The aim is to find the strain along [11-20] under uniaxial stress at which the transverse strain of Ga2Cd3O6 (R3m) equals 0.736 % to within 0.100 %. I use PBEsol calculations carried out with VASP. For this question I was limited to -3, -1.5, +1.5 and +3 %.

My first run, at -3 %, gives 1.381 %.

At this point my result was too high. It is known that a crystal that is stretched in one direction usually shrinks across it, so the next setting I chose was +1.5 %, and it yielded -0.652 %.

A linear estimate from the last two points gives about -1.6 %. I therefore run at -1.5 %, the nearest available setting, and get 0.685 %.

The result agrees with 0.736 % within the tolerance, which concluded the search. In total I made three runs.